Finding the pressure that sets the maximum zone-centre phonon frequency without LO shift of LiCu2Si (Heusler)

This search looks for the pressure at which LiCu2Si (Heusler) has a maximum zone-centre phonon frequency without LO shift of 503 cm⁻¹, within 4 cm⁻¹. Each run uses PBEsol in Quantum ESPRESSO 7.5. Runs are available only at 0, 5, 10, 15 and 20 GPa.

The first setting is 0 GPa. It gives 452 cm⁻¹. The starting setting was the most extreme one available. Its value fell short of the target. Settings on the far side do not exist, so the search moved the other way. With 5 GPa, the value is 473 cm⁻¹.

A straight line through the last two runs reaches the target at about 12.1 GPa. The nearest available setting is 10 GPa. It gives 495 cm⁻¹. The step went the right way. It did not reach the target, so 15 GPa is next. It gives 513 cm⁻¹. The result for 10 GPa lies on one side of 503 cm⁻¹, and the result for 15 GPa lies on the other. No setting lies between 10 GPa and 15 GPa. Neither result is close enough. The nearer result belongs to 10 GPa and is 495 cm⁻¹. A linear estimate for the target setting is about 12.2 GPa.